### Picking, from crystals of space group P4/mmm, a crystal with a chosen formation energy

Using VASP and r2SCAN, the formation energy of 13 crystals of space group P4/mmm is calculated candidate by candidate until one reaches −1.6151 eV/atom within 0.1000 eV/atom.

From earlier calculations we already have the mean nearest-neighbour distance for every candidate:

| candidate | mean nearest-neighbour distance (Å) |
|---|---|
| AuBi3 | 2.881 |
| ZrVN2 | 2.218 |
| CuPt2W | 2.692 |
| LuFe2BiO6 | 2.064 |
| Zr2Hf2O | 2.434 |
| SrTi2SnO6 | 2.119 |
| BaTi2SnO6 | 2.130 |
| Ca6SiSnO2 | 2.578 |
| La2YAlO6 | 2.112 |
| FePt | 2.685 |
| WMoS6 | 2.327 |
| GaAgRe2 | 2.634 |
| NaSc2AgTe2Se2 | 2.857 |

Earlier results for crystals of space group P4/mmm show that those with a larger mean nearest-neighbour distance mostly have a higher formation energy. This guides the choice of the next candidate.

For WMoS6, the first candidate, the result is −0.0391 eV/atom. To bring the result down, the search picks a crystal with a smaller mean nearest-neighbour distance: LuFe2BiO6 (2.064 Å). It gives −1.7898 eV/atom. Next, a linear estimate gives a mean nearest-neighbour distance of about 2.090 Å, and La2YAlO6, with 2.112 Å, is the closest candidate left. It gives −3.4312 eV/atom. Here the rule of thumb fails: La2YAlO6 lies further from the target, so more than mean nearest-neighbour distance matters. The search proceeds. As the value falls short of the target, the next candidate should have a larger mean nearest-neighbour distance. This is ZrVN2, at 2.218 Å, which gives −1.5714 eV/atom. Here we have found the crystal in question, and no further run is needed.